# Finding the strain along [111] under uniaxial stress at which HfTiPb2O6 (Fm-3m) reaches a target band gap

For HfTiPb2O6 (Fm-3m), the strain along [111] under uniaxial stress is sought at which the band gap comes to 2.372 eV, with a tolerance of 0.004 eV. Each run is a PBE calculation in GPAW. The crystal structures used in these calculations had previously been relaxed with PBEsol. Calculations are available only at 0, +1.5, +3 and +4.5 %.

The search starts at 0 %, where the result is 2.425 eV. A value that is too high at the extreme setting of the range leaves only one direction open. The search continued with +1.5 % and obtained 2.401 eV.

A straight line through the previous two results crosses the target at about +3.3 %. Taking the nearest available setting, +3 %, yields 2.371 eV. This satisfies the tolerance around the target 2.372 eV, and the search concludes after three runs.

All runs described in this section are collected in the following table, in the order in which they were performed.

| strain (%) | band gap (eV) |
|---|---|
| 0 | 2.425 |
| 1.5 | 2.401 |
| 3 | 2.371 |